# Search among crystals of space group I4_1/amd for a given shear modulus

A search is made among 14 crystals of space group I4_1/amd for a shear modulus of 62.7 GPa, within 5.0 GPa. One candidate at a time is calculated, with MACE-MPA-0 in MACE 0.3.16. The candidates and their volume per atom, taken from earlier calculations:

| candidate | volume per atom (Å³) |
|---|---|
| ZrO2 | 14.993 |
| CsReS4 | 34.478 |
| HfSiO4 | 11.003 |
| TiO2 | 11.809 |
| NbWSi4 | 13.893 |
| Si | 15.177 |
| MoB2 | 8.684 |
| PdO2 | 12.984 |
| HfO2 | 14.246 |
| NaLuO2 | 13.004 |
| BaLi4N2 | 15.179 |
| ThSiO4 | 13.777 |
| Sn | 28.435 |
| ZnAu2O4 | 14.729 |

Earlier results for crystals of space group I4_1/amd show that those with a larger volume per atom mostly have a lower shear modulus. This was used to guide the choice.

A first calculation, for ZrO2, gives 29.2 GPa.

Too low. Next comes HfSiO4, whose volume per atom is smaller (11.003 Å³). Result: 105.3 GPa.

A straight line through the last two points meets the target at a volume per atom of about 13.237 Å³. NaLuO2 is taken as nearest, at 13.004 Å³, and gives 65.8 GPa.

This crystal is the one sought, and the search ends.